The search covers 11 crystals of space group P-6m2. Shear modulus is calculated successively with MACE-MPA-0 in MACE until a value within 5.0 GPa of 128.2 GPa is found.

For each candidate, the volume per atom from earlier calculations is listed below.

| candidate | volume per atom (Å³) |
|---|---|
| ScTaCO | 11.3 |
| HfTaC2 | 13.7 |
| HfTi5N6 | 9.8 |
| MgIn2GeO6 | 12.3 |
| TiTa8AlC6 | 12.9 |
| NbCo6W | 11.9 |
| TaMo3N4 | 10.3 |
| Y2Te2O | 27.8 |
| Hf4BiAsP2 | 20.1 |
| Mn6PtIr | 12.1 |
| HfCo6Si3Ge3 | 12.6 |

In earlier results for crystals of space group P-6m2, volume per atom and shear modulus mostly move in opposite directions: a larger volume per atom means a lower shear modulus. This informs which candidate is tried.

1. The search starts with Hf4BiAsP2, which gives 72.3 GPa.
2. The result falls short of the target. The next choice, HfTaC2, has a smaller volume per atom of 13.7 Å³ and gives 79.0 GPa.
3. Below target. A candidate with a smaller volume per atom is taken: HfTi5N6, volume per atom = 9.8 Å³, giving 173.0 GPa.
4. A straight line through the last two results puts the target at a volume per atom of about 11.7 Å³. Of the candidates left, NbCo6W comes nearest, at 11.9 Å³, and it gives 111.8 GPa.
5. Linear estimate from the last two results: volume per atom ≈ 11.3 Å³. Nearest remaining candidate: ScTaCO (11.3 Å³), result 128.3 GPa.

Search complete: this crystal meets 128.2 GPa.